Our task concerns TaSe2 (single layer). We look for the biaxial strain in its plane at which its maximum zone-centre phonon frequency without LO shift is 265.1 cm⁻¹, within 1.0 cm⁻¹. The calculations use PBEsol and run in VASP. Keep in mind that only a few settings are available. They are -2, -1, 0, +1 and +2 %.

Let us start with 0 %. The result is 259.3 cm⁻¹. We are too low. A single run cannot show the right direction. The second run, at -1 %, gives 264.6 cm⁻¹. The result is close enough to the target of 265.1 cm⁻¹. We can stop the search now.